The aim is to find the biaxial strain in the (001) plane at which Sr3Hf2O7 (I4/mmm) has a volume per atom of 14.381 Å³, within 0.030 Å³. The volume per atom is calculated with MACE-MPA-0+D3(BJ) in MACE. The available settings are restricted to -1.6, -0.8, 0, +0.8 and +1.6 %.

The search starts at 0 %, which gives 14.703 Å³. So far the result is too high. It is known that stretching a crystal usually gives it more volume. The next setting is therefore -0.8 %, and it yields 14.536 Å³. By a linear estimate through the last two points, the target lies at about -1.54 %. The next run uses -1.6 % and yields 14.370 Å³. The result matches 14.381 Å³ within the tolerance. The search ends here.